Finding the pressure that gives YC2 (I4/mmm) the wanted density

At which pressure does the density of YC2 (I4/mmm) reach 4.878 g/cm³, within 0.020 g/cm³? I ran PBE calculations in CP2K to find out. For this check, the available settings are 0, 3, 6 and 12 GPa, so the answer has to come from one of those.

First run at 0 GPa: 4.468 g/cm³. Pressure raises the density. Given that the value is too low, 3 GPa is the sensible next setting, and it gives 4.586 g/cm³.

A straight line through the last two runs reaches the target at about 10.4 GPa. The nearest available setting is 12 GPa, which gives 4.892 g/cm³. That is within the tolerance, so the search stops here.

For reference, these are all the runs from this search, in the order they were carried out.

| pressure (GPa) | density (g/cm³) |
|---|---|
| 0 | 4.468 |
| 3 | 4.586 |
| 12 | 4.892 |